## Setting the band gap of Si3N4 (P6_3/m) by varying the biaxial strain in the (10-10) plane

Sought: the biaxial strain in the (10-10) plane that brings the band gap of Si3N4 (P6_3/m) to 4.322 eV, within 0.020 eV. Each run uses PBE in SIESTA 5.4.2. Runs are restricted to -2, -1, 0, +1 and +2 %, and the search is confined to these settings.

Starting at 0 %, the result is 4.059 eV. Too low, but the direction is not yet clear from a single run. A second run at −2 % gives 4.314 eV. That result is within the tolerance, and the search stops after two runs.